To find the biaxial strain in the (0001) plane at which SiO2 (P3_221) has a strain normal to the plane of -0.408 % (within 0.040 %), I ran a series of PBE calculations with VASP. We can run the calculation at -2, -1, +1 and +2 % and at no other setting.

Starting at +1 %, the calculation yields -0.218 %.

The value so far is too high, and since a crystal that is stretched in a plane usually gets thinner across it, the next setting to try is +2 %, which gives -0.422 %.

That falls within the tolerance, so no further runs are needed.